**Finding the strain along [001] under uniaxial stress at which Pb6Te2Se3S (Pm) attains a chosen uniaxial stress**

At what strain along [001] under uniaxial stress does Pb6Te2Se3S (Pm) reach a uniaxial stress of 0.7 GPa, within 0.1 GPa? I addressed this with a series of PET-OMat-S calculations in UPET. Calculations can be carried out only at the following settings: -3, -1.5, +1.5 and +3 %.

I began at +1.5 % and obtained 0.4 GPa.

Given that more stretching needs more tensile stress, and that the value so far was too low, the appropriate next setting was +3 %. At this setting I found 0.7 GPa. This lies within the tolerance around the target of 0.7 GPa, so I ended the search after two runs.